Our goal is a crystal with an elastic constant C11 of 53.9 GPa, within 2.0 GPa, among 8 crystals that contain cadmium. With PBE+D3(BJ) in GPAW, we calculate one candidate at a time until we find one. Earlier calculations already give the formation energy for each candidate, as listed in the following table.

| candidate | structure | formation energy (eV/atom) |
|---|---|---|
| CdS | wurtzite | -0.6997 |
| CdCl2 | R-3m | -1.2083 |
| HfCdCl6 | R3 | -1.6778 |
| CdTe | wurtzite | -0.3491 |
| CdHgI4 | P-4m2 | -0.7274 |
| CdHgI2Br2 | P-4m2 | -0.7586 |
| MgCdPI | P3m1 | -0.4938 |
| CdTe | zinc blende | -0.3532 |

The choice of candidates is guided by earlier results for crystals that contain cadmium, in which a higher formation energy mostly comes with a higher elastic constant C11.

The first candidate is HfCdCl6, and the calculation gives 29.8 GPa. That falls short of the target, so we move to CdCl2, which has a higher formation energy of -1.2083 eV/atom. The calculation gives 55.3 GPa. This crystal is therefore the one we were looking for, and the search ends here.